The task is to find, among 9 crystals of two elements, a crystal whose minimum direct gap is 7.7 eV within 0.1 eV. Each candidate is calculated in turn with PBE+SOC, using Elk. The structures used here come from an earlier relaxation with PBEsol. Each candidate comes with its mean atomic mass, which is already known:

| candidate | structure | mean atomic mass (u) |
|---|---|---|
| BeSe | zinc blende | 43.99 |
| SrH2 | fluorite | 29.88 |
| CaBr2 | fluorite | 66.63 |
| SnSe | rock salt | 98.84 |
| CaCl2 | fluorite | 36.99 |
| ZnS | zinc blende | 48.72 |
| RbCl | rock salt | 60.46 |
| KCl | rock salt | 37.27 |
| CaF2 | fluorite | 26.02 |

Earlier results hold a useful trend for crystals of two elements. Their minimum direct gaps mostly fall as their mean atomic masses rise, so a higher mean atomic mass points to a smaller minimum direct gap, and this guides the choice.

First comes KCl, whose minimum direct gap is 5.2 eV.

Below the target: the next choice is CaF2, with a lower mean atomic mass of 26.02 u, giving 7.6 eV.

The match is within the tolerance, so the search over crystals is complete.